Here is the question. At which strain along [0001] under uniaxial stress does the uniaxial stress of Si5SnC6 (P3m1) reach -6.95 GPa, within 1.00 GPa? We answer it with PBE calculations in VASP. Nothing between the listed points is computed. The available settings are -2, -1, +1 and +2 %.

We start at +1 %. The result is 4.59 GPa. The value came out too high. What we know is that more stretching needs more tensile stress. So -1 % is the sensible next step. It gives -4.79 GPa. Still short of the target, though moving the right way. At -2 % we get -9.71 GPa. The search ends without a match. The results for -2 % and -1 % lie on either side of -6.95 GPa. These settings are neighbours, and neither is within the tolerance. -1 % is closest, with -4.79 GPa. Between them, a straight line crosses the target at about -1.4 %.